Among 9 crystals of three elements, we search for one whose Debye temperature equals 256 K to within 6 K. Each candidate is calculated in turn with MACE-MPA-0 in MACE. For each candidate, the table below lists the mean nearest-neighbour distance obtained in earlier calculations.

| candidate | structure | mean nearest-neighbour distance (Å) |
|---|---|---|
| AlInPt6 | P4/mmm | 2.769 |
| InNiSn | I4/mmm | 2.737 |
| ScNi2Pt3 | Cmmm | 2.585 |
| ZnCd2O3 | C2/m | 2.193 |
| NiPt3Si4 | I4mm | 2.399 |
| In5AsP4 | I-4m2 | 2.598 |
| Ti3Si3N8 | P-6 | 1.787 |
| HfNb3Ge4 | Pmmn | 2.666 |
| NaTa2O6 | Fd-3m | 2.140 |

For crystals of three elements, earlier results indicate that the Debye temperature is mostly lower where the mean nearest-neighbour distance is larger. This relation helps in choosing which candidate to try.

We begin with HfNb3Ge4, for which the calculation gives 302 K. Since the value is too high, we move to a crystal with a larger mean nearest-neighbour distance, namely AlInPt6 at 2.769 Å. Its result is 259 K. This crystal is therefore the one being looked for, and the search stops.